Tuning the bulk modulus of PtS (P4_2/mmc) by share of S replaced by Te

To find the share of S replaced by Te at which PtS (P4_2/mmc) has a bulk modulus of 114.68 GPa within 2.00 GPa, runs at several settings are calculated with PET-OMAD-S in UPET. Calculations are available only at 0, 25, 50 and 75 %.

The search begins at 50 %, which gives 97.41 GPa. The result lies below the target. Since one run cannot show the direction, a second one is made at 25 %. It yields 114.05 GPa. The result is within the tolerance, and with that the search is complete after two runs.